## Finding the biaxial strain in the (001) plane that gives Ge2TeS (Pm) a target density

At which biaxial strain in the (001) plane does the density of Ge2TeS (Pm) come to 4.791 g/cm³, within 0.020 g/cm³? This was determined from PBE calculations in GPAW 26.7.0. Runs can only be performed at the following settings: -1.6, -0.8, 0, +0.8 and +1.6 %.

Starting at 0 %, the result is 4.875 g/cm³. The value so far is too high. Since stretching a crystal usually lowers its density, the next run uses +0.8 %, which gives 4.801 g/cm³. With this, the tolerance is satisfied and the search was stopped.